The task is to find the shear strain between [100] and [001] at which AlGaSbP (I2_12_12_1) has a mean nearest-neighbour distance of 2.484 Å, within 0.001 Å. For this, calculations are made with PBE in VASP 6.6.1. It should be kept in mind that runs are possible at 0, +1.8, +3.6 and +5.4 % and at no other settings.

First, the calculation is run at +3.6 %, giving 2.480 Å. Here the result lies too low. To find out which way to go, a second run is needed, and it is made at 0 %. A value of 2.491 Å is obtained. A linear estimate from the last two runs puts the target at about +2.3 %. Since the nearest setting that can be used is +1.8 %, the next run is made there. It gives 2.486 Å. No available setting gives a result within the tolerance. The target, 2.484 Å, falls between the results of +1.8 % and +3.6 %, which are adjacent settings. Of these, +1.8 % comes closest, with 2.486 Å. If a straight line is drawn between the two results, it meets the target at roughly +2.4 %.